Using PBEsol in VASP 6.6.1, we searched for the pressure that brings the mean nearest-neighbour distance of Cd (hcp) to 2.9992 Å, with a tolerance of 0.0020 Å. The set of settings we were able to run comprises 0, 1, 2, 3 and 4 GPa and nothing else.

At 0 GPa, the first calculation returned 3.0121 Å. The value obtained so far was too high, and since pressure usually brings the atoms closer together, the search moved to 1 GPa, which gave 2.9982 Å. The result matches the target of 2.9992 Å within the tolerance, and with two runs made the search was finished. An interpolation between the runs puts the setting for exactly 2.9992 Å at roughly 0.93 GPa.